This entry documents a search for the biaxial strain in the (001) plane at which Mg5ZnO6 (C2/m) attains a density of 4.16 g/cm³ (tolerance 0.01 g/cm³), using PBE in VASP. Calculations are available only at the following settings: -3, -2, -1 and 0 %.

The run at 0 %, the first of the series, gives 4.04 g/cm³.

As stretching a crystal usually lowers its density, and the value obtained so far was too low, the search continued with -1 %. The result was 4.11 g/cm³.

A linear estimate from the last two results places the target near -1.7 %. The closest setting, -2 %, gives 4.17 g/cm³.

As the result falls within the tolerance, the search is complete.